To find which of 15 crystals that contain indium reached a minimum direct gap of 3.74 eV, within 0.20 eV, candidates were calculated singly with B3LYP in VASP. The structures used here had first been relaxed with PBE.

For each candidate, the mean atomic mass was known beforehand:

| candidate | mean atomic mass (u) |
|---|---|
| InI (CsCl type) | 120.9 |
| Al2GaInN4 (P3m1) | 36.8 |
| Al3InAs4 (Pm) | 61.9 |
| GaIn3As4 (P-43m) | 89.2 |
| AlGaInAs3 (P3m1) | 72.7 |
| Sc3InN4 (Pm-3m) | 38.2 |
| In8Sb3As3P2 (P3m1) | 98.2 |
| InP (zinc blende) | 72.9 |
| In3As2P (P3m1) | 87.5 |
| ScInN2 (Pna2_1) | 46.9 |
| YInO3 (R32) | 50.3 |
| Al2InN3 (Cmc2_1) | 35.1 |
| AlInN2O8 (C2) | 24.8 |
| AlInCu2O4 (P-3m1) | 41.6 |
| ScInCu2O4 (P2/m) | 43.9 |

Previous calculations on crystals that contain indium had shown a tendency for the minimum direct gap to be smaller when the mean atomic mass was higher. That tendency guided which candidate came next.

The calculation for AlInCu2O4, the first candidate, gave 3.53 eV.

The value was too low, pointing to a lower mean atomic mass. The next candidate, Sc3InN4 with 38.2 u, gave 2.24 eV.

Contrary to the rule of thumb, Sc3InN4 took the value further from the target. The mean atomic mass alone did not decide the outcome, and the search continued. Since the value was below the target, AlInN2O8 was tried next, with a lower mean atomic mass of 24.8 u. The result was 5.49 eV.

A linear estimate from the last two results pointed to a mean atomic mass of roughly 32.0 u. The closest candidate left was Al2InN3 (35.1 u), which gave 3.84 eV.

This was the crystal in question, since its value lay within the tolerance of the target.